Controlling the mean nearest-neighbour distance of WC (rock salt) through the biaxial strain in the (110) plane

We searched for the biaxial strain in the (110) plane that brought the mean nearest-neighbour distance of WC (rock salt) to 2.162 Å, within 0.002 Å, using PBE calculations performed with CP2K 2026.2. The grid of settings comprised -1.5, -1, -0.5 and 0 % only.

A first calculation was made at 0 % and gave 2.183 Å. The result was too high. It is known that stretching a crystal usually moves its atoms apart. The search therefore moved to -0.5 %, and this run gave 2.173 Å.

The straight line through the previous two runs crossed the target at about -1.05 %. At -1 %, the setting nearest to this, the value was 2.162 Å. This agreed with the target of 2.162 Å within the tolerance, and no more runs were needed after three runs.

In the order of execution, the runs described in this section were as follows.

```
strain (%),mean nearest-neighbour distance (Å)
0,2.183
-0.5,2.173
-1,2.162
```